## Which of the crystals that contain tin has the wanted density of states near the Fermi level

The task is to find, among 8 crystals that contain tin, a crystal with a density of states near the Fermi level of 0.15 states/eV per atom, give or take 0.01 states/eV per atom. We compute the candidates one by one with PBEsol+D3(BJ) in VASP. Before the calculations, the structures were relaxed with PBE. For all candidates, the mean atomic mass is known in advance:

```
candidate  structure  mean atomic mass (u)
Si2Ge2SnC         Cm                 55.36
Si2Ge2SnC       Imm2                 55.36
Li3Ag3Sn2       Pmm2                 72.73
CuAg2Sn       P2_1/m                 99.50
CdSnP2           R3m                 73.27
Zn2AuSn2        Ccc2                113.03
Cu3AuSn4       P-3m1                107.81
LuGaSn          Imma                121.13
```

Earlier results for crystals that contain tin show that a higher mean atomic mass mostly goes with a higher density of states near the Fermi level. This guides the choice.

For Cu3AuSn4, the first candidate, the density of states near the Fermi level is 0.35 states/eV per atom. This is too high, so we pick a crystal with a lower mean atomic mass: CdSnP2, at 73.27 u. It gives 0.15 states/eV per atom. This crystal is the one we were looking for.